For AlGaCu6 (Pmm2), the density should reach 8.12 g/cm³, within 0.04 g/cm³. The pressure needed is found with PBE in SIESTA 5.4.2. Calculations are available only at 0, 5, 10 and 15 GPa.

At 0 GPa, the first run gives 7.87 g/cm³. So far the result is too low, and pressure raises the density. The search therefore continues with 10 GPa, giving 8.40 g/cm³.

A straight line through the last two runs reaches the target at about 4.7 GPa. The nearest available setting, 5 GPa, gives 8.14 g/cm³. The search therefore ends, since the result is within the tolerance.